For ZrTa2C3 (P-3m1), the biaxial strain in the (0001) plane is varied until the density comes to 11.30 g/cm³ within 0.03 g/cm³. Method: PET-OMat-S, program: UPET. The available settings are limited to 0, +1.2, +2.4 and +3.6 %.

The search begins at 0 %, which gives 11.50 g/cm³. The value so far is too high. Since stretching a crystal usually lowers its density, the next setting was taken on the side this indicates: +1.2 %, which gave 11.32 g/cm³. This falls within the tolerance, so no further settings were tried.